The target is a density of 1.56 g/cm³, with a tolerance of 0.20 g/cm³, among 11 crystals of space group I4/mmm that contain hydrogen. Each candidate is calculated in turn with PBE in VASP. Known values of mean atomic mass for all candidates are listed here.

| candidate | mean atomic mass (u) |
|---|---|
| Ca3H | 30 |
| Sc3H | 34 |
| In2H5 | 34 |
| NbH8 | 11 |
| ZrH | 46 |
| Zn2HO4 | 28 |
| MgH2 | 9 |
| MoH6 | 15 |
| RhH2 | 35 |
| BeH4 | 3 |
| LaH | 70 |

Guided by earlier results for crystals of space group I4/mmm that contain hydrogen, the search assumes that a higher mean atomic mass mostly means a higher density. First in line is BeH4, with a density of 0.88 g/cm³. That is too low, so a crystal with a higher mean atomic mass comes next: MgH2, with 9 u. It gives 1.64 g/cm³. That makes it the crystal sought, and the search stops after two runs.